### Adjustment of biaxial strain in the (0001) plane to obtain a given mean nearest-neighbour distance in La2PN (R-3m)

For La2PN (R-3m), the biaxial strain in the (0001) plane is sought at which the mean nearest-neighbour distance equals 2.7745 Å, with a tolerance of 0.0010 Å. The values are obtained from calculations with PBE in the unnamed code. Only the settings -1, -0.5, 0, +0.5 and +1 % are accessible to calculation.

A first calculation is carried out at 0 % and returns 2.7847 Å. It is known that stretching a crystal usually moves its atoms apart. As the value at this stage is too high, the search proceeds to -0.5 %, which gives 2.7784 Å.

The last two runs, joined by a straight line, indicate the target at roughly -0.81 %. The closest setting that can be used is -1 %, where the result is 2.7723 Å. The search ends without a setting that meets the tolerance. The target of 2.7745 Å falls between the values obtained for -1 % and -0.5 %, two neighbouring settings, and the nearer result is that of -1 %, namely 2.7723 Å. Interpolating linearly between them gives an estimate of about -0.82 %.